## Tuning the band gap of LaNbO4 (I4_1/a) by biaxial strain in the (001) plane

For LaNbO4 (I4_1/a), the biaxial strain in the (001) plane is varied until the band gap is 4.02 eV within 0.01 eV. All runs use PBE in SIESTA. Structures were relaxed beforehand with PBEsol. Calculations can be run at -3, -1.5, 0, +1.5 and +3 % only.

The first run, at 0 %, gives 4.08 eV. Too high. With one run the direction is unknown, so a second run is made at -3 %: 4.13 eV. The last two runs, joined by a straight line, put the target at about +3.6 %. The run at +3 %, nearest available, gives 3.98 eV. Taking the last two runs as a straight line, the target falls at about +1.4 %. The closest setting available, +1.5 %, yields 4.03 eV. That is close enough to the target, so the search stops here.